A series of MACE-MPA-0 calculations with MACE was used to identify the biaxial strain in the (0001) plane at which the in-plane stress of Si4GeC (P3m1) comes to −1.69 GPa, within 0.20 GPa. Calculations are available only at the following settings: -2, -1, +1 and +2 %.

We began at −2 %, which yields −2.42 GPa.

It is known that more stretching needs more tensile stress. As the value so far was too low, the search moved to +1 %, where the result was 1.27 GPa.

The straight line through the last two points meets the target at roughly −1.4 %. We therefore ran −1 %, the nearest available setting, and obtained −1.25 GPa.

The search ends without a setting that meets the tolerance. The target of −1.69 GPa falls between the results obtained at −2 % and −1 %, which are adjacent among the available settings. The nearest value, −1.25 GPa, belongs to −1 %. A straight line between the two results would reach the target at about −1.4 %.